Calculations with PBEsol in VASP 6.6.1 were used to establish the strain along [11-20] under uniaxial stress at which Si5Ge (P3m1) attained a mean nearest-neighbour distance of 2.3537 Å, with a tolerance of 0.0009 Å. The grid of settings comprised -2.4, -1.2, 0, +1.2 and +2.4 % only.

A first calculation was made at 0 % and gave 2.3625 Å.

The result was too high. It is known that stretching a crystal usually moves its atoms apart. The search therefore moved to -1.2 %, and this run gave 2.3531 Å.

The result met the target of 2.3537 Å within the tolerance, so no further runs were made.